# Screening crystals that contain nickel for a target maximum zone-centre phonon frequency without LO shift

Calculations with PBEsol in the unnamed code, done for one candidate at a time, are used to find which of 11 crystals that contain nickel has a maximum zone-centre phonon frequency without LO shift of 207.92 cm⁻¹, within 8.00 cm⁻¹. Known values of volume per atom, from earlier calculations, are collected in the table below for all candidates.

```
candidate     structure  volume per atom (Å³)
In4NiAu          P4/mmm                  21.1
Al2CoNi          P4/mmm                  11.5
CrNi3             P-6m2                  10.5
NiSnC      half-Heusler                  13.9
Al3NiCuRh          Cmcm                  12.9
NiPtMo2            Pmm2                  13.9
NiCu2Ru          I4/mmm                  11.8
HfNiSi2          Pmn2_1                  13.8
NiCu2Pt          I4/mmm                  12.1
In2Ni3Sn         P6/mmm                  16.7
NiAg2Sn          P4/nmm                  16.1
```

Earlier results for crystals that contain nickel show that those with a larger volume per atom mostly have a lower maximum zone-centre phonon frequency without LO shift. This guides the choice of candidates.

Starting with NiSnC, the calculation gives 252.48 cm⁻¹.

Too high. Moving to a larger volume per atom, the next choice is NiAg2Sn (16.1 Å³), which yields 203.37 cm⁻¹.

With this crystal found, the search is complete after two runs.